We have 16 crystals of four elements and want one whose effective hole mass is 0.605 mₑ, give or take 0.060 mₑ. The effective hole mass is calculated with VASP 6.6.1 at the PBEsol+U level, one crystal at a time.

Before we begin, it helps to look at the minimum direct gap of each candidate, known from earlier calculations.

```
candidate,structure,minimum direct gap (eV)
ZnAlPSe,R3m,2.17
TiCdSb2S6,R3,0.88
HfTiSi2O8,Immm,1.58
BaSrMg4Sb4,P2/m,0.79
ZrHfSi2O8,Immm,1.57
Ba3CdP2O,P4/mmm,0.41
ZnSnAsP,I2_12_12_1,0.51
Mg2ZnCdTe4,P3m1,1.17
Mg3Zn3SeS5,P3m1,2.08
NaTi2BiO6,R3,2.84
Zn2GaPN4,I-4,3.47
Ba3ZnP2O,P4/mmm,0.45
MgCd3Se2S2,P3m1,1.03
TiSnPb2O6,Pm,2.29
CaTiSb2S6,R3,0.74
Ba3MgP2O,P4/mmm,0.48
```

Among crystals of four elements, a larger minimum direct gap has mostly gone with a larger effective hole mass in earlier results, and this helps us decide what to try next.

We begin with Ba3MgP2O, which gives an effective hole mass of 0.344 mₑ. Since the value is too low, we look for a larger minimum direct gap. TiCdSb2S6 has 0.88 eV, and its result is 0.595 mₑ. That is close enough to the target of 0.605 mₑ, so the search ends with this crystal.